We have 12 indium-doped crystals that contain oxygen and want one whose change in volume per atom is 1.7 %, plus or minus 0.2 %. One candidate at a time, we calculate it with PBEsol in Quantum ESPRESSO.

So before starting, here is the distance to the site's neighbours of each candidate, as found in earlier calculations.

```
candidate  crystal structure                                                               defect  mean distance to neighbours (Å)
LiCd5O3F5                R3m                                           In-doped, cell of 28 atoms                            2.074
HfVO4                   Cmmm                                           In-doped, cell of 24 atoms                            2.155
ZnCdO2                  P3m1                                           In-doped, cell of 32 atoms                            2.057
SiGeO4                I4_1md                                           In-doped, cell of 36 atoms                            2.044
Ba2HfTiO6              Fm-3m                                           In-doped, cell of 40 atoms                            2.102
Ba2HfPbO6             P4/mmm                                           In-doped, cell of 40 atoms                            2.136
NaTlO2                  R-3m                                           In-doped, cell of 28 atoms                            2.216
HfSnO4                  Cmmm  In-doped, −0.8% biaxial strain in the (010) plane, cell of 24 atoms                            2.130
Ni2SiO4               spinel                                           In-doped, cell of 28 atoms                            2.033
MgZnO2                Pmn2_1                                           In-doped, cell of 32 atoms                            2.096
Al3GaO6                   R3                                           In-doped, cell of 40 atoms                            2.129
Sc2CdO4                  R3m                                           In-doped, cell of 28 atoms                            2.146
```

So for indium-doped crystals that contain oxygen, the earlier results suggest a rule: when the distance to the site's neighbours is larger, the change in volume per atom is mostly smaller. We use that to pick candidates.

1. The first candidate is In-doped Ba2HfTiO6, which gives 2.5 %.
2. Too high. We go to a larger distance to the site's neighbours and take In-doped Al3GaO6, whose distance to the site's neighbours is 2.129 Å. That gives 1.8 %.

That meets the target of 1.7 % within the tolerance, so this crystal is the answer. The search took two runs.